### Finding the strain along [0001] under uniaxial stress that gives SiC (P3m1) a chosen mean nearest-neighbour distance

The aim is a mean nearest-neighbour distance of 1.9030 Å for SiC (P3m1), within 0.0005 Å, and the setting to vary is the strain along [0001] under uniaxial stress. Each run is a MACE-MPA-0 calculation in MACE 0.3.16. Runs are possible at 0, +1.5, +3 and +4.5 %, and at no other settings.

My first calculation is at +3 %. It gives 1.9064 Å.

Since the value is too high and stretching a crystal usually moves its atoms apart, I shift to +1.5 %. The result there is 1.9031 Å. The result lies within the tolerance of the target, so I am done after two runs.